# Which of the crystals of three elements reaches a given volume per atom

This part of the data set asks which of 16 crystals of three elements has a volume per atom of 19.421 Å³, within 0.600 Å³. The volume per atom is calculated for one candidate at a time with CHGNet 0.3.0 in the chgnet package. Below, the candidates are listed with their mean atomic mass, which did not need to be calculated for the search.

```
candidate	structure	mean atomic mass (u)
ZnSiP2	I-42d	38.85
MnGaNi2	Heusler	60.51
La2MgO4	I4/mmm	52.30
GaCuSe2	I-42d	72.80
AlGa2P3	I-4m2	43.23
AgGaS2	I-42d	60.43
SnPb3S4	Cmmm	108.57
ScPtSb	half-Heusler	120.60
Ni2Cu2Ru	C2/m	69.11
La2NiO4	I4/mmm	57.22
CoNi2Si6	I4/mmm	38.31
Ti6CN5	P2/m	30.77
Sc3GaN4	R-3m	32.58
Si6Ge9Sn	P3m1	58.81
CaCd2As2	P-3m1	82.95
Cd4Se3S	P-43m	89.83
```

For crystals of three elements, the mean atomic mass and the volume per atom have mostly risen together in earlier results. Those with a higher mean atomic mass tend to have a larger volume per atom, and this guides the choice.

The search starts with AlGa2P3, whose volume per atom turns out to be 20.879 Å³.

To bring the result down, the search picks a crystal with a lower mean atomic mass: CoNi2Si6 (38.31 u). It gives 13.033 Å³.

Too low, so the next choice is ZnSiP2, whose mean atomic mass is higher (38.85 u). The result is 19.291 Å³.

This crystal meets the target of 19.421 Å³, which ends the search.